# Selection of a crystal by maximum zone-centre phonon frequency without LO shift from crystals of space group I4/mmm that contain silver

This search runs through 13 crystals of space group I4/mmm that contain silver one at a time, calculating the maximum zone-centre phonon frequency without LO shift with PET-MAD-S 1.6 in UPET, until one gives 341.9 cm⁻¹ within 20.0 cm⁻¹. Previous calculations provide the following mean nearest-neighbour distance for the candidates.

| candidate | mean nearest-neighbour distance (Å) |
|---|---|
| Cu2AgAu | 2.6959 |
| AgAu2Sb2 | 2.9056 |
| V4Ag5 | 2.6146 |
| Ag5Cl4F | 2.5297 |
| Li4AgCl5 | 2.5316 |
| Li2AgF3 | 2.0020 |
| HfAgGe | 2.7065 |
| Zr3Ag | 3.0338 |
| K2AgF4 | 2.2767 |
| Rb2AgPdF6 | 2.2804 |
| Li4AgF5 | 1.9464 |
| ScAg3Cl4F2 | 2.3227 |
| CsAgO | 2.3608 |

Previous results on crystals of space group I4/mmm that contain silver indicate that the maximum zone-centre phonon frequency without LO shift is mostly lower when the mean nearest-neighbour distance is larger. This trend directs the search.

For K2AgF4, the first candidate, the maximum zone-centre phonon frequency without LO shift is 495.0 cm⁻¹.

This is too high, so the next candidate has a larger mean nearest-neighbour distance: V4Ag5, with 2.6146 Å. It gives 330.2 cm⁻¹.

This matches 341.9 cm⁻¹ within the tolerance. The search ends here.